The task is to find, among 8 crystals that contain calcium, one with a Debye temperature of 538.4 K within 10.0 K. Candidates are calculated one after another using PBE in GPAW. From previous calculations we already know the volume per atom of each candidate. These values are collected in the following table.

\begin{tabular}{lrr}
\hline
candidate & structure & volume per atom (Å³) \\
\hline
CaCd & CsCl type & 28.39 \\
CaPbF4 & R-3m & 15.95 \\
CaSnO3 & cubic perovskite & 13.34 \\
Ca4TeCI2 & C2/m & 30.08 \\
BaCaSn2O6 & Fm-3m & 13.96 \\
CaMgSi & half-Heusler & 25.59 \\
CaLu2S4 & spinel & 26.10 \\
Ca6SiCO2 & Fm-3m & 20.00 \\
\hline
\end{tabular}

To guide the choice, we rely on earlier results for crystals that contain calcium: where the volume per atom is larger, the Debye temperature is mostly lower. The search begins with CaMgSi, for which the result is 429.4 K. This is too low, so the next candidate should have a smaller volume per atom: Ca6SiCO2, with 20.00 Å³. It gives 533.9 K. That is within the tolerance, so the search ends here after two runs.